Finding the share of Te replaced by S that gives Bi4Sb2Te9 (single layer) a chosen formation energy

We want to find the share of Te replaced by S at which Bi4Sb2Te9 (single layer) has a formation energy of -0.168 eV/atom, give or take 0.008 eV/atom. To do so, we run calculations with PET-OMAD-S in UPET. It helps to keep in mind that the calculations cover just 0, 22.2, 66.7, 88.9 and 100 %, and nothing beyond these settings.

At 88.9 %, the starting point, the result is -0.288 eV/atom.

Since the result lies below the target and one run says nothing about the trend, a second run follows at 22.2 %. The result is -0.188 eV/atom.

A linear estimate from the last two runs puts the target near 9 %. The nearest setting we can use is 0 %, and it yields -0.169 eV/atom.

This result is within the tolerance, which brings the search to an end.